**Finding the share of Se replaced by S that gives GeSe (Pnma) a chosen maximum zone-centre vibration frequency**

For GeSe (Pnma), the task is to locate the share of Se replaced by S that gives a maximum zone-centre vibration frequency of 268.69 cm⁻¹, with a tolerance of 5.00 cm⁻¹. The runs are done with rVV10 in the unnamed code. Runs exist for 0, 25, 50, 75 and 100 % and for no other settings, so the question has to be answered on this grid.

At 50 %, the starting point, the result is 282.11 cm⁻¹. That is too high, and a single run does not show which way to move, so a second run follows at 100 %. It gives 308.48 cm⁻¹.

Drawing a straight line through the last two results, we expect the target near 25 %. We run the closest available setting, 25 %, and obtain 269.18 cm⁻¹. With 269.18 cm⁻¹ at 25 %, the target of 268.69 cm⁻¹ is met, and the search ends after three runs.